## Setting the mean nearest-neighbour distance of Ti2AlO5 (Cmcm) by thickness of a film with (001) faces

This memo tracks a search on Ti2AlO5 (Cmcm). The thickness of a film with (001) faces is varied until the mean nearest-neighbour distance is 1.8596 Å within 0.0030 Å. All runs use r2SCAN+D3(BJ) in the unnamed code. We can run at 4.8, 9.7, 14.5 and 19.3 Å and at no other setting.

Start at 14.5 Å. Result: 1.8537 Å.

Too low. The direction is not yet known. A probe at 9.7 Å gives 1.8405 Å.

Wrong direction. We move to the other side, to 19.3 Å. Result: 1.8602 Å.

1.8602 Å at 19.3 Å is close enough to 1.8596 Å. The search ends after three runs.